A volume per atom of 23.385 Å³, within 0.700 Å³, is the target of this search among 11 crystals that contain tin. For each candidate, the volume per atom is obtained from a separate revPBE calculation in SIESTA 5.4.2. Known values of the mean atomic mass for the candidates are collected in the table below.

| candidate | mean atomic mass (u) |
|---|---|
| Mg2Sn (antifluorite) | 55.8 |
| BaSnO3 (cubic perovskite) | 60.8 |
| In3Sn (I4/mmm) | 115.8 |
| Zr2GeSn (P3m1) | 93.4 |
| SnSiO3 (cubic perovskite) | 39.0 |
| Si3SnS8 (C2) | 38.3 |
| Al2Ga2SnO8 (C2/m) | 33.9 |
| SnO2 (P6_222) | 50.2 |
| Ge2Sn2Te3Se (Cm) | 105.6 |
| GeSnO4 (I-4) | 42.6 |
| Si2GeSn (P3m1) | 61.9 |

For crystals that contain tin, it is known from earlier results that a higher mean atomic mass is mostly accompanied by a larger volume per atom. This trend is used to select the next candidate. The first candidate is Si2GeSn, for which a volume per atom of 25.530 Å³ is obtained. This result is above the target, so a crystal with a lower mean atomic mass is taken next: Mg2Sn, whose mean atomic mass is 55.8 u. It gives 27.030 Å³. Contrary to expectation, Mg2Sn gives a value further from the target. This indicates that the mean atomic mass is not all that counts, and further candidates are considered. A lower mean atomic mass is sought in the next candidate because the last result lies above the target. This leads to GeSnO4, with 42.6 u, which gives 19.723 Å³. From the last two results, a linear estimate points to a mean atomic mass of roughly 49.2 u. Among those left, SnO2 is closest with 50.2 u. It returns 23.341 Å³. This crystal is therefore accepted as the one looked for, and the search is concluded.